For Ga3As2P (P6_3mc), which biaxial strain in the (10-10) plane brings the minimum direct gap to 0.20 eV, give or take 0.02 eV? We find out by running PBE in GPAW 26.7.0. Calculations can be done at -0.8, 0, +0.8 and +1.6 % and at no other settings.

Starting at 0 %, we obtain 0.49 eV. The value is too high, and one run alone does not show the direction, so we add a run at +0.8 %. Result: 0.34 eV. Drawing a straight line through the last two results, we expect the target at about +1.55 %. At +1.6 %, the nearest setting we can use, the result is 0.20 eV. This lands close enough to 0.20 eV, and we stop.